# Biaxial strain in its plane required for a given band gap of NaBiCl4 (single layer)

Calculations with LAK in VASP determine which biaxial strain in its plane brings the band gap of NaBiCl4 (single layer) to 3.34 eV, within 0.01 eV. The geometries had been relaxed with PBEsol before the present calculations. Runs are possible only at the following settings: 0, +1, +2 and +4 %.

Starting point: 0 %, with a result of 3.46 eV. The first run used the outermost setting and gave a value that is too high. Only settings on one side remain, so the next run uses +2 %. It gives 3.33 eV. The result matches 3.34 eV within the tolerance. The search ends here. Interpolated between the calculated points, exactly 3.34 eV lies at about +1.85 %.